We look for a crystal among 11 crystals of two elements whose elastic constant C13 is 28.6 GPa, to within 5.0 GPa. Candidates are calculated one by one with MACE-MPA-0 in MACE.

The table below lists the volume per atom of each candidate, taken from earlier calculations.

| candidate | structure | volume per atom (Å³) |
|---|---|---|
| V7Cu | I4/mmm | 13.1 |
| Ba2Sr7 | P-3m1 | 56.0 |
| Ge3Pb | P-6m2 | 27.8 |
| Ni2Rh7 | P-31m | 13.6 |
| Cu5W | P6_322 | 12.6 |
| Mn2Al | I4/mmm | 11.7 |
| LiZn7 | P-6m2 | 14.7 |
| Si3Sn | P3m1 | 24.0 |
| Mn5Fe3 | I4/mmm | 10.8 |
| CoRu7 | P-6m2 | 13.6 |
| MoPb2 | P6_222 | 22.6 |

We rely on a trend seen in earlier results for crystals of two elements. Those with a larger volume per atom mostly have a lower elastic constant C13.

For the first candidate, Mn5Fe3, the elastic constant C13 comes out as 118.0 GPa.

The result lies above the target, so the search moves to a larger volume per atom. Ge3Pb, at 27.8 Å³, gives 28.8 GPa.

The search therefore ends with this crystal.